**A search among crystals that contain phosphorus for a chosen band gap**

Among 8 crystals that contain phosphorus, we look for a band gap of 1.73 eV, within 0.06 eV. Calculations with rSCAN in VASP test the candidates one after another. From earlier calculations, we already have the formation energy for each candidate:

```
candidate	structure	formation energy (eV/atom)
GaBP2	P-4m2	-0.2708
Mg4PbBi2P2	P4/mmm	-0.2636
WMoSbAsP2	Pm	-0.1613
GaB3P4	P-43m	-0.2745
Al3Ga2As3P2	R3m	-0.5968
Al4As3P	Cm	-0.6692
WMoAs2P2	Cm	-0.2983
In2AsP	P-4m2	-0.3705
```

For crystals that contain phosphorus, earlier results help. When the formation energy is higher, the band gap is mostly smaller. The choice follows this trend.

The search begins with WMoAs2P2. It gives 0.00 eV. This falls short. A lower formation energy should help, so Al4As3P is tried. Its formation energy is -0.6692 eV/atom, its result 1.75 eV. This is within the tolerance. It is the crystal we were looking for.